Using r2SCAN+D3(BJ) in VASP, we look for the biaxial strain in the (0001) plane that brings the strain normal to the plane of SnSeS (P3m1) to 1.9 %, within 0.2 %. The runs can only be made at the following settings: -2.4, -1.2, +1.2 and +2.4 %.

A first calculation at +2.4 % yields -2.1 %. To correct a value that is too low, we use the fact that a crystal that is stretched in a plane usually gets thinner across it. This leads to +1.2 %, and the run gives -1.0 %.

A linear estimate from the last two runs puts the target near -2.0 %. The nearest setting we can use is -2.4 %. It gives 1.8 %. That is close enough to 1.9 %, and no further runs are needed.